Among 10 crystals of space group P6_3mc that contain phosphorus, which one has a minimum direct gap of 0.497 eV, within 0.100 eV? I find out with r2SCAN calculations in VASP, one crystal at a time.

Here is the volume per atom of each candidate, as known from previous calculations.

| candidate | volume per atom (Å³) |
|---|---|
| Ba3BPO7 | 16.17 |
| Ba3AlPO7 | 17.64 |
| Ga2InP3 | 22.03 |
| Ba3GaPO7 | 17.95 |
| CaAlPO | 17.54 |
| NaCdP | 25.34 |
| NaSnP | 25.55 |
| AlGa2P3 | 20.33 |
| KSnP | 29.58 |
| Ga4SbP3 | 22.15 |

Earlier results for crystals of space group P6_3mc that contain phosphorus show that those with a larger volume per atom mostly have a smaller minimum direct gap. I use this to choose the next candidate.

The first candidate is Ba3BPO7, and its minimum direct gap comes out as 3.874 eV. I need a lower value, so I go to a crystal with a larger volume per atom. For NaCdP, with 25.34 Å³, I get 0.533 eV. NaCdP meets the target with 0.533 eV, after two runs.